A crystal with a given density of states near the Fermi level among crystals that contain tungsten

The aim is to find, among 10 crystals that contain tungsten, one with a density of states near the Fermi level of 0.926 states/eV per atom ± 0.030 states/eV per atom. Candidates are calculated one by one with PBE in VASP 6.6.1. Earlier calculations give the mean nearest-neighbour distance for each candidate. These values are listed below.

```
candidate         mean nearest-neighbour distance (Å)
Fe5W3 (Im-3m)                                    2.57
TaWC (P3m1)                                      2.15
WB (I4_1/amd)                                    2.11
Hf3Zn4W3 (Amm2)                                  2.53
HfNbW2C4 (Pmm2)                                  2.20
TiVWC (R3m)                                      2.29
MnWB8 (P2/m)                                     1.83
TiTa2W3 (P2/m)                                   2.77
W5Mo2 (I4/mmm)                                   2.75
CrWMo2N4 (P-3m1)                                 2.13
```

For crystals that contain tungsten, a larger mean nearest-neighbour distance mostly goes with a higher density of states near the Fermi level. The choice of candidate follows this.

1. The first candidate is Fe5W3. Its density of states near the Fermi level comes out at 1.036 states/eV per atom.
2. This is too high. A crystal with a smaller mean nearest-neighbour distance is next: TiVWC, with 2.29 Å. It gives 0.781 states/eV per atom.
3. The linear estimate for the mean nearest-neighbour distance is about 2.45 Å. Hf3Zn4W3 comes closest among the remaining candidates, at 2.53 Å. Result: 0.926 states/eV per atom.

Hf3Zn4W3 satisfies the target with 0.926 states/eV per atom. The search ends after three runs.